Screening films with (10-10) faces for a target surface energy

Which of 11 films with (10-10) faces has a surface energy of 0.66 J/m², within 0.06 J/m²? We calculate the surface energy one candidate at a time with PBE in GPAW.

Earlier calculations provide the mean nearest-neighbour distance for every candidate, as summarised below.

| candidate | crystal structure | film | mean nearest-neighbour distance (Å) |
|---|---|---|---|
| BP(10-10) | wurtzite | 16.6 Å | 1.94 |
| InSb(10-10) | wurtzite | 4.0 Å | 2.84 |
| BeTe(10-10) | wurtzite | 13.8 Å | 2.41 |
| GaAs(10-10) | wurtzite | 14.1 Å | 2.47 |
| Li3Sc2AlAs3I3(10-10) | P31m | 6.0 Å | 2.62 |
| ZrTaB2(10-10) | R-3m | 4.8 Å | 2.09 |
| CuAuGe2(10-10) | P-3m1 | 10.3 Å | 2.53 |
| MnFeTe2(10-10) | P-3m1 | 10.8 Å | 2.60 |
| Al2In(10-10) | CdI2 type | 13.3 Å | 2.86 |
| GaSe(10-10) | NiAs type | 16.3 Å | 2.72 |
| AlN(10-10) | P6_3/mmc | 11.5 Å | 1.90 |

The choice of candidates was guided by earlier results for films with (10-10) faces, in which a larger mean nearest-neighbour distance mostly came with a lower surface energy. Starting with InSb(10-10), the calculated surface energy is 0.28 J/m². The value falls short of the target, so the next candidate has a smaller mean nearest-neighbour distance. This is GaSe(10-10), with 2.72 Å, and it gives 0.28 J/m². The result is below the target, so CuAuGe2(10-10), with a smaller mean nearest-neighbour distance of 2.53 Å, is calculated next and gives 0.63 J/m². This is the crystal that was sought, and the search ends here.